### Screening of crystals of space group R-3 for a target mean nearest-neighbour distance

A mean nearest-neighbour distance of 2.14 Å, to within 0.01 Å, is sought among 11 crystals of space group R-3. One candidate at a time is calculated with PBEsol in GPAW.

The following table gives the mean atomic mass, already known, for every candidate.

| candidate | mean atomic mass (u) |
|---|---|
| LaCd2SbO6 | 58 |
| CdGeO3 | 47 |
| KAsF6 | 29 |
| Mn3WO6 | 44 |
| ZnGeO3 | 37 |
| NaAsF6 | 26 |
| TiCoO3 | 31 |
| TiSn3O8 | 44 |
| La4ZrHf2O12 | 63 |
| Cu2WSnO6 | 53 |
| LiAsF6 | 24 |

The choice is guided by earlier results for crystals of space group R-3, in which the mean nearest-neighbour distance is mostly larger where the mean atomic mass is higher. The first crystal calculated is TiSn3O8, with a mean nearest-neighbour distance of 2.02 Å. Too low a value calls for a higher mean atomic mass, and LaCd2SbO6, with 58 u, is calculated next, yielding 2.08 Å. Since the result is too low, a higher mean atomic mass is required. The candidate La4ZrHf2O12 (63 u) gives 2.14 Å. This crystal is accordingly taken as the one that was looked for, and no further crystals are examined.